Share of In replaced by Al as a control on the volume per atom of InP (zinc blende)

The task was to find the share of In replaced by Al that brought the volume per atom of InP (zinc blende) to 25.4 Å³, within 0.2 Å³. Calculations were done with PBEsol in VASP 6.6.1. The search was limited to the settings for which runs were possible, namely 0, 25, 50, 75 and 100 %.

At 75 %, the first result was 21.6 Å³.
The result fell short of the target. To find the direction, a second run followed at 100 %, which gave 20.5 Å³.
The previous step led away from the target, so 50 % came next. It gave 22.8 Å³.
Moving further in the same direction, we ran at 0 % and obtained 25.4 Å³.
The value was within the tolerance, which ended the search.